# Pressure needed for a chosen elastic constant C44 in PbTiO3 (P4mm)

Which pressure brings the elastic constant C44 of PbTiO3 (P4mm) to 65 GPa within 1 GPa? Runs with PET-OMAD-S in UPET 0.3.1 answer this. We can only run the calculations at 0, 5, 10 and 20 GPa.

We start at 0 GPa. The result is 54 GPa. The first run used an end setting and gave a value that was too low. Only settings on one side remain. The next is 10 GPa, which gives 67 GPa.

The target lies between the results at 0 GPa and 10 GPa. So we try 5 GPa, between them. It gives 62 GPa. The search ends without a match. The target of 65 GPa falls between the results for 5 GPa and 10 GPa, but both miss the tolerance. 10 GPa comes closest, at 67 GPa. Linear interpolation gives about 8.0 GPa for the target.